One candidate at a time, calculations with SevenNet-0 in SevenNet 0.13.0 determine the mean nearest-neighbour distance until one of 11 crystals of four elements gives 2.611 Å within 0.030 Å.

Each candidate comes with a known mean atomic mass, given below.

```
candidate    structure  mean atomic mass (u)
Ni2Pt2RhRu          C2                 118.6
La2Ga5In5Ni      I-4m2                  96.9
Al5Ga3SbP7          Cm                  42.7
GaIn5As2N4        P31m                  70.8
Hf2Ti2MoN5         R3m                  61.9
LuScAl2O6       P4/mmm                  37.0
Sr5Sb2PO12         P-1                  45.2
BaCaSnO4        Cmc2_1                  51.4
Sr3CaHF7          Amm2                  36.4
ZrHfSi2O8        I-4m2                  37.8
Cd4TeSeS2           Pm                  90.0
```

In earlier results for crystals of four elements, the mean nearest-neighbour distance is mostly larger when the mean atomic mass is higher. The candidates are chosen with this in mind. The first candidate is LuScAl2O6. Its mean nearest-neighbour distance is 1.985 Å. Since the value lies below the target, the search picks Cd4TeSeS2, whose mean atomic mass of 90.0 u is higher. It gives 2.627 Å. This crystal meets the target of 2.611 Å, so no further candidate follows.